### Search among indium-doped crystals for a chosen change in volume per atom

This entry searches 11 indium-doped crystals for a change in volume per atom of 1.2 %, within 0.1 %. Each candidate is calculated in turn with SevenNet-0 in SevenNet 0.13.0.

The distances to the site's neighbours of the candidates come from earlier calculations. They are as follows.

```json
[
  {"candidate": "PdPt2IrSi4", "crystal structure": "Pm", "defect": "In-doped, cell of 32 atoms", "mean distance to neighbours (Å)": 2.81},
  {"candidate": "GeSn4Te5", "crystal structure": "I4", "defect": "In-doped, cell of 40 atoms", "mean distance to neighbours (Å)": 3.19},
  {"candidate": "CuBC4N4", "crystal structure": "P-43m", "defect": "In-doped, cell of 40 atoms", "mean distance to neighbours (Å)": 2.12},
  {"candidate": "ScAl", "crystal structure": "CsCl type", "defect": "In-doped, cell of 32 atoms", "mean distance to neighbours (Å)": 2.97},
  {"candidate": "Zr2AlN", "crystal structure": "P6_3/mmc", "defect": "In-doped, cell of 32 atoms", "mean distance to neighbours (Å)": 3.17},
  {"candidate": "Li4GaAu2Pb", "crystal structure": "R3m", "defect": "In-doped, cell of 32 atoms", "mean distance to neighbours (Å)": 3.01},
  {"candidate": "SiC", "crystal structure": "Imm2", "defect": "In-doped, cell of 30 atoms", "mean distance to neighbours (Å)": 2.23},
  {"candidate": "LiTaGeO5", "crystal structure": "C2/c", "defect": "In-doped, cell of 32 atoms", "mean distance to neighbours (Å)": 2.04},
  {"candidate": "Na2CdSiO4", "crystal structure": "C222_1", "defect": "In-doped, cell of 32 atoms", "mean distance to neighbours (Å)": 2.06},
  {"candidate": "AlGa2As3", "crystal structure": "P6_3mc", "defect": "In-doped, cell of 36 atoms", "mean distance to neighbours (Å)": 2.63},
  {"candidate": "Si2Sn", "crystal structure": "I-4m2", "defect": "In-doped, cell of 30 atoms", "mean distance to neighbours (Å)": 2.59}
]
```

Among indium-doped crystals, those with a larger distance to the site's neighbours mostly have a smaller change in volume per atom. The search uses this as a guide.

In-doped Na2CdSiO4 is calculated first. It gives 4.3 %.

Too high. In-doped ScAl is chosen next for its larger distance to the site's neighbours of 2.97 Å. The result is 1.1 %.

In-doped ScAl meets the target with 1.1 %.